# Picking one of the films with (010) faces by its minimum direct gap

To find which of 13 films with (010) faces had a minimum direct gap of 2.6 eV (tolerance 0.1 eV), I calculated the minimum direct gap candidate by candidate using VASP with PBEsol.

For each candidate, the mean nearest-neighbour distance from earlier calculations is shown in the table.

| candidate | crystal structure | film | mean nearest-neighbour distance (Å) |
|---|---|---|---|
| Na2Zn2S3(010) | P2_1/c | 3.5 Å | 2.33 |
| GeSnSb2Te3Se2(010) | Cm | 5.9 Å | 2.69 |
| Al3Ga2As2P3(010) | Cm | 7.8 Å | 2.36 |
| AlBN2(010) | Cm | 6.7 Å | 1.56 |
| MgCd2C3N6(010) | C2/m | 10.3 Å | 1.48 |
| BiSbSe3(010) | Cc | 14.9 Å | 2.68 |
| MgZn2CdO4(010) | – | 11 Å, Cd at the surface | 1.98 |
| MgZn2CdTe4(010) | Cm | 6.6 Å | 2.64 |
| RuAs2(010) | Pnnm | 12.3 Å | 2.40 |
| Y3AlO6(010) | Cm | 6.9 Å | 2.00 |
| HgPb3Te3Se(010) | Amm2 | 6.1 Å | 2.82 |
| Al2GaAs2P(010) | Imm2 | 11.9 Å | 2.39 |
| In3Sb2P(010) | Imm2 | 13.4 Å | 2.64 |

In earlier results for films with (010) faces, the minimum direct gap was mostly smaller when the mean nearest-neighbour distance was larger, which I used to pick the next candidate.

My first pick was MgZn2CdO4(010), with a result of 0.6 eV.

The result was below the target, so the next candidate needed a smaller mean nearest-neighbour distance. I chose MgCd2C3N6(010) (1.48 Å), which gave 2.6 eV.

With this crystal inside the tolerance, the search was complete after two runs.